# Which of the crystals of space group Cmc2_1 that contain oxygen has the density we want

The task is to find, among 14 crystals of space group Cmc2_1 that contain oxygen, a crystal with a density of 2.90 g/cm³, to within 0.10 g/cm³, calculating one candidate at a time with PBEsol in VASP.

To guide the choice, this is the mean atomic mass of every candidate, already known:

```
candidate  mean atomic mass (u)
MgZnCdO3                     42
Y3AlO6                       39
Ge2N2O                       38
Sr2Nb2O7                     43
Mg3Ge2O7                     28
Cs2VAgO4                     61
In4CO4                       59
LuTaO4                       70
Zn3SO2                       43
Na2FeO3                      25
MgZrTiO5                     30
LaY2AlO6                     44
Si2N2O                       20
Ba2Nb2O7                     52
```

So, going by earlier results for crystals of space group Cmc2_1 that contain oxygen, a higher mean atomic mass mostly means a higher density, and that is how the candidate is chosen.

First up is Y3AlO6, which gives 5.04 g/cm³. The value lies above the target. A crystal with a lower mean atomic mass should help, so Si2N2O (20 u) is next, giving 2.77 g/cm³. Following a straight line through the last two results lands at a mean atomic mass near 21 u. Na2FeO3, at 25 u, is the nearest remaining match, and it gives 2.97 g/cm³. This is the one we wanted, and the search ends after three runs.